The task is to identify, among 11 films with (100) faces, one with an ionisation energy of 6.94 eV within 0.10 eV. Calculations with PBE in GPAW 26.7.0 are carried out for one candidate at a time. Prior to these calculations, the crystal structures had been relaxed with LDA.

Earlier calculations give the following values of the band gap for the candidates.

```
candidate,crystal structure,film,band gap (eV)
SiSn(100),Pmma,"16.6 Å, H-capped",0.63
Cd2SeS(100),Pmn2_1,8.3 Å,1.80
CO2(100),P4_12_12,6.0 Å,4.69
TiSnO4(100),I-4m2,3.8 Å,2.97
ScIn3Te4(100),–,"8 Å, Te at the surface",0.64
Ga2O3(100),C2/m,5.9 Å,2.45
AlGaO3(100),C2/m,17.3 Å,3.43
GaIn3Te4(100),I-42m,4.1 Å,0.39
Bi2TeO2(100),I4/mmm,7.9 Å,0.60
HfSnO4(100),Cmmm,10.1 Å,1.16
GaTlSe2(100),I4/mcm,7.8 Å,0.84
```

Within films with (100) faces, earlier results suggest that the ionisation energy is mostly higher where the band gap is larger. The candidates are chosen with this in mind. The first candidate is SiSn(100), whose ionisation energy comes out as 4.39 eV. As the value is too low, the search moved to a larger band gap, taking TiSnO4(100) (2.97 eV). The outcome was 7.63 eV. Joining the last two results by a straight line gives a band gap of about 2.47 eV for the target. Among those left, Ga2O3(100) (2.45 eV) is nearest, and its result was 6.97 eV. The result matches the target of 6.94 eV, so this is the crystal that was looked for.